This section searches 12 crystals that contain oxygen for a crystal with a band gap of 4.07 eV, to within 0.20 eV. Each candidate in turn is calculated in GPAW with PBE0@PBE. Relaxation of the crystal structures had been carried out with PBEsol before the present calculations. Each candidate's mean atomic mass is known beforehand and appears in the table below.

```
candidate                  mean atomic mass (u)
TaNbB2O8 (I-4m2)                          35.29
K2TaSbO6 (P4/mmm)                         47.69
CdPbTeSO6 (Pm)                            57.53
Zn2CdO3 (Imm2)                            48.53
NaLaZr2O6 (Cm)                            44.03
AlGaO3 (C2/m)                             28.94
Al2GaInO6 (P-3m1)                         33.45
BaSnO3 (cubic perovskite)                 60.81
BeO (wurtzite)                            12.51
CsHSO4 (P2_1/c)                           32.85
La2O3 (P-3m1)                             65.16
HfSn3O8 (P2/m)                            55.22
```

Previous results for crystals that contain oxygen indicate that a higher mean atomic mass mostly comes with a smaller band gap. Candidates are chosen with this in mind.

1. The first candidate is BeO, whose band gap comes out at 10.21 eV.
2. With the last value too high, CdPbTeSO6 is taken next, as its mean atomic mass (57.53 u) is higher. The calculation yields 4.06 eV.

The crystal sought is therefore this one, found within the tolerance of the target after two runs.